### Finding the pressure that gives In2TeC (R-3m) the wanted lattice parameter a

At which pressure does the lattice parameter a of In2TeC (R-3m) reach 3.6244 Å, within 0.0010 Å? I ran PET-OMAD-S calculations in UPET to find out. The settings we could run are 0, 0.5, 1 and 1.5 GPa. Nothing in between was computed.

The first calculation, at 0 GPa, gives 3.6385 Å. The value so far is too high. Since pressure usually shortens the lattice parameters, the next run goes to 0.5 GPa, which gives 3.6314 Å.

A linear estimate gives about 0.99 GPa. The closest available setting is 1 GPa, with 3.6246 Å. This one is inside the tolerance, and the search ends with three runs.